The target was a volume per atom of 13.026 Å³, within 0.300 Å³, among 15 crystals that contain ruthenium. Calculations used r2SCAN in VASP, one candidate at a time. For all candidates, the mean atomic mass was known beforehand:

| candidate | structure | mean atomic mass (u) |
|---|---|---|
| Sc3Ru2 | P6_3/m | 67.40 |
| CoRuSi2 | P4/mmm | 54.04 |
| NiPtRu2Si4 | Pm | 71.03 |
| FeRuBi2O6 | Cm | 67.09 |
| Sc3Ir2RuP3 | Amm2 | 79.26 |
| Sr2NbRuO6 | I4/m | 46.52 |
| GaRu | Pnma | 85.40 |
| InRuPb | Imma | 141.03 |
| RuGe2 | I4/mcm | 82.11 |
| NiPtRu2 | P4mm | 113.98 |
| FeRuBi2O6 | R3 | 67.09 |
| ZrRuN2 | C2/m | 55.08 |
| TiNbAl2Ru | I4mm | 59.16 |
| Ru2SiAs | Heusler | 76.29 |
| TaRuWC | P-6m2 | 119.47 |

Among crystals that contain ruthenium, a higher mean atomic mass had mostly gone with a larger volume per atom in earlier results. The search used this as a guide, within crystals that contain ruthenium only.

The first calculation, for GaRu, returned 14.697 Å³. Since the value exceeded the target, NiPtRu2Si4 was chosen for its lower mean atomic mass of 71.03 u. Its result was 13.506 Å³. Above target, so the search moved to a lower mean atomic mass: FeRuBi2O6 (Cm) (67.09 u) gave 13.178 Å³. The match was found here, after three runs.